At which strain along [001] under uniaxial stress does the mean nearest-neighbour distance of BN (zinc blende) come to 1.572 Å, within 0.001 Å? We answer this with calculations using PET-OMat-S in UPET. Calculations were possible only at 0, +1.2, +2.4 and +3.6 %.

The search begins at 0 %, with a result of 1.569 Å.

The value so far is too low. Since stretching a crystal usually moves its atoms apart, the next setting should lie on the side that corrects this, so we try +1.2 %, which gives 1.572 Å. Since the result now agrees with the target within the tolerance, no further runs are needed.